## Looking among crystals that contain carbon for one with a given formation energy

Among 13 crystals that contain carbon, which one reaches a formation energy of -0.6499 eV/atom, within 0.0700 eV/atom? Candidates are calculated one by one with r2SCAN+D3(BJ)-ATM in the unnamed code. Earlier calculations give the mean nearest-neighbour distance of every candidate, listed below.

| candidate | structure | mean nearest-neighbour distance (Å) |
|---|---|---|
| Te2H16C11 | P-1 | 1.2017 |
| HfAlCN | P3m1 | 2.1253 |
| H4C5 | P2_1/c | 1.1201 |
| HfTiCN | P3m1 | 2.2269 |
| TeH3C4 | P2_1/c | 1.2419 |
| ZrTa3C4 | Pm-3m | 2.2538 |
| C5Br4 | P2_1/c | 1.6107 |
| TaW2CN2 | Cm | 2.1808 |
| CuH12C4I2N20 | P4nc | 1.2460 |
| TaC | P6_3/mmc | 2.1274 |
| Si2CO6 | C222 | 1.4740 |
| Hf4C3O | R-3m | 2.2585 |
| TaC | rock salt | 2.2271 |

To pick the next candidate, it helps that earlier results for crystals that contain carbon show the formation energy mostly falling as the mean nearest-neighbour distance rises: a larger mean nearest-neighbour distance tends to mean a lower formation energy.

First up is ZrTa3C4, which gives -0.8378 eV/atom.

Too low. Moving to a smaller mean nearest-neighbour distance, the next candidate is TaC (P6_3/mmc) at 2.1274 Å, giving -0.5779 eV/atom.

From a linear estimate, the target should be near a mean nearest-neighbour distance of 2.1624 Å. Among the remaining crystals, TaW2CN2 (2.1808 Å) is closest and gives -0.6527 eV/atom.

This crystal matches -0.6499 eV/atom within tolerance, which ends the search.